A search among films with (001) faces for a prescribed electron affinity

Calculations with PW91, performed in SIESTA for one candidate at a time, are used to find which of 13 films with (001) faces has an electron affinity of 3.6 eV to within 0.1 eV. Prior to these calculations, all structures were relaxed with PBEsol. The band gap of each candidate is known from earlier calculations and is listed below.

```
candidate	crystal structure	film	band gap (eV)
ScAlSi2O7(001)	–	9 Å, Sc at the surface	2.719
MnO2(001)	Pnma	9.3 Å	0.449
AlInSi2O7(001)	–	9 Å, In at the surface	2.194
TiO2(001)	C2/m	6.3 Å	2.561
K3SbS4(001)	I-43m	19.2 Å	2.142
YNbO4(001)	P2/c	7.9 Å	3.514
LiAlO2(001)	P4_12_12	6.3 Å	3.930
AlGaSi2O7(001)	–	9 Å, Ga at the surface	4.160
NaClO4(001)	Cmcm	14.2 Å	5.665
Al2Si2O7(001)	–	9 Å, Al at the surface	4.853
ScN(001)	rock salt	4.5 Å	0.457
SiGeO4(001)	P2_1	14.1 Å	2.692
MgGeO3(001)	C2/c	10.2 Å	2.601
```

In earlier results for films with (001) faces, the crystals with a larger band gap mostly have a smaller electron affinity. The search makes use of this.

The first candidate is AlGaSi2O7(001), with a calculated electron affinity of 2.6 eV. This is too low, so a crystal with a smaller band gap is taken next. The choice is YNbO4(001), with a band gap of 3.514 eV, and it gives 3.6 eV. This crystal therefore meets the target of 3.6 eV, and the search concludes after two runs.